# Screening films that contain oxygen for a specified electron affinity

Candidates: 10 films that contain oxygen. Target: an electron affinity of 2.0 eV, within 0.1 eV. Method PBEsol, code GPAW, one candidate per run. All calculations start from structures previously relaxed with r2SCAN. The table lists the band gap of every candidate, taken from earlier calculations.

\begin{tabular}{lrrr}
\hline
candidate & crystal structure & film & band gap (eV) \\
\hline
TiSiO4(010) & Cmmm & 6.3 Å & 1.30 \\
SiO2(001) & P4\_12\_12 & 7.1 Å & 3.99 \\
AgReO4(001) & I4\_1/a & 8.5 Å & 1.81 \\
ZnWO4(010) & P2/c & 11.4 Å & 2.84 \\
TiO2(010) & Pbca & 13.8 Å & 2.16 \\
HfTiO4(010) & P2\_12\_12 & 10.1 Å & 2.74 \\
PbSO3(010) & P2\_1/m & 10.6 Å & 2.91 \\
NaReO4(001) & I4\_1/a & 8.7 Å & 3.53 \\
ZnO(10-10) & wurtzite & 5.7 Å & 1.30 \\
LaLuO3(100) & P2\_1/m & 11.9 Å & 3.30 \\
\hline
\end{tabular}

The choice follows a trend seen in earlier results for films that contain oxygen: where the band gap is larger, the electron affinity is mostly smaller.

Run 1 is ZnO(10-10). Its electron affinity is 4.6 eV. The value is above the target, so LaLuO3(100) comes next. Its band gap, 3.30 eV, is larger, and its result is 2.0 eV. This is the crystal that was looked for, after two runs.